Which pressure gives Pb2TeSe (R-3m) a density of 8.459 g/cm³, within 0.020 g/cm³? Each run is an AM05 calculation in SIESTA. The available settings are 0, 0.5, 1 and 2 GPa, and no runs can be made at other values.

Initial setting 0 GPa gives 8.129 g/cm³. The last result is too low, and pressure raises the density. The next run therefore uses 0.5 GPa and gives 8.213 g/cm³.

Drawing a straight line through the last two results gives about 1.96 GPa. 2 GPa is the nearest setting and yields 8.457 g/cm³. That is near enough to 8.459 g/cm³, so the search ends after three runs.